The task is to find the biaxial strain in the (0001) plane that brings the volume per atom of ZnTe (P6_3mc) to 28.96 Å³, within 0.06 Å³. Each run is a calculation with r2SCAN in VASP 6.6.1. Runs are possible at -1, 0, +1 and +2 %, and at no other setting.

At 0 %, the starting point, the value is 28.55 Å³. So far the result is too low. It is known that stretching a crystal usually gives it more volume. The search therefore moves to +1 %. The value there is 28.96 Å³. That value falls within the tolerance, and the search stops here.